Candidates are calculated one after another until one has a maximum zone-centre phonon frequency without LO shift of 802.83 cm⁻¹, within 30.00 cm⁻¹. The pool holds 15 crystals that contain arsenic. The method is PBEsol in the unnamed plane-wave code.

The volume per atom of every candidate is known from earlier calculations. It is listed below.

| candidate | volume per atom (Å³) |
|---|---|
| Ca4As2O (I4/mmm) | 22.07 |
| GaIn2As3 (P3m1) | 26.36 |
| In6SbAs5 (P3m1) | 29.25 |
| Ag2AsO3F (C2/c) | 13.99 |
| In6AsN5 (P31m) | 17.10 |
| Al5AsP4 (Imm2) | 20.91 |
| MgSnAsP (R3m) | 26.22 |
| Li5ZrAs2N (P4/mmm) | 14.91 |
| Ga2BSbAs2 (P3m1) | 21.04 |
| LuScAs2O8 (I-4m2) | 12.04 |
| Al3AsP2 (P3m1) | 21.22 |
| Al7As6P (R3) | 22.48 |
| Ga2InAsN2 (P3m1) | 16.21 |
| SrCaCd4As4 (C2/m) | 24.23 |
| NbAsO4 (P-1) | 13.43 |

Among crystals that contain arsenic, a larger volume per atom mostly goes with a lower maximum zone-centre phonon frequency without LO shift. This rule comes from earlier results. It is used to pick the next candidate. For Al3AsP2, the first candidate, the maximum zone-centre phonon frequency without LO shift is 433.80 cm⁻¹. The value is too low. The search moves to a smaller volume per atom. For LuScAs2O8, with 12.04 Å³, the result is 883.49 cm⁻¹. If the last two results are joined by a straight line, the target corresponds to a volume per atom of roughly 13.69 Å³. Among those not yet calculated, NbAsO4 (13.43 Å³) is nearest, and the result is 904.45 cm⁻¹. The step to NbAsO4 went the wrong way. The rule of thumb does not always hold. The volume per atom is one factor among others. As the value is above the target, Ga2InAsN2 is tried next, having a larger volume per atom (16.21 Å³). It yields 598.40 cm⁻¹. The linear estimate from the last two results is a volume per atom of roughly 14.35 Å³. Ag2AsO3F, with 13.99 Å³, is the closest of those left, and its result is 788.13 cm⁻¹. With 788.13 cm⁻¹, Ag2AsO3F lies within the tolerance. The search is complete after five runs.